The biaxial strain in the (0001) plane at which CsNaCl2 (R-3m) reaches a given minimum direct gap

The runs below search for the biaxial strain in the (0001) plane that gives CsNaCl2 (R-3m) a minimum direct gap of 4.66 eV, allowing 0.01 eV either way. They were done with PW91 in FLEUR MaX-R8.1. The calculations use structures that had first been relaxed with PBE. Calculations exist at -1.5, 0, +1.5 and +3 %. Settings in between were not run.

The first setting tried is 0 %, and the result is 4.63 eV.

The value is below the target, and a single run does not show the direction to take. A second run at +3 % gives 4.53 eV.

A linear estimate from the last two runs gives about -0.9 %. The next run is therefore at -1.5 %, the nearest available setting, and the result is 4.66 eV.

Since this falls within the tolerance, the search is complete.

For reference, every run mentioned so far is collected in the following table in the order it was carried out.

| strain (%) | minimum direct gap (eV) |
|---|---|
| 0 | 4.63 |
| 3 | 4.53 |
| -1.5 | 4.66 |